# Which share of Te replaced by Se gives GaTe (single layer) the band gap we want?

In this exercise, we look for the share of Te replaced by Se at which GaTe (single layer) has a band gap of 2.34 eV, to within 0.03 eV. The calculations use r2SCAN in VASP. You can only run the calculation at the following settings: 0, 33.3, 66.7, 83.3 and 100 %.

We start at 83.3 % and get 2.24 eV. Too low so far. Since one run says nothing about the direction, we add a run at 33.3 %. It gives 1.84 eV. The linear estimate from the last two runs is about 96 %. Of the available settings, 100 % is nearest. It gives 2.34 eV. The result is within the tolerance, and the search is finished after three runs.